Runs with rSCAN in VASP were used to locate the biaxial strain in the (100) plane at which the minimum direct gap of LaLuO3 (P2_1/m) equals 4.58 eV to within 0.01 eV. These runs start from structures that had already been relaxed with PBEsol. Calculations can only be done at -1.2, 0, +1.2 and +2.4 %.

I started at 0 %, which gives 4.51 eV. The result lies below the target, so a second point is needed to find the direction. At +2.4 % the value is 4.34 eV. The straight line through the two most recent points crosses the target at about −1.0 %. Running at −1.2 %, the nearest option, gives 4.58 eV. That result is within the tolerance of the target, which ends the search.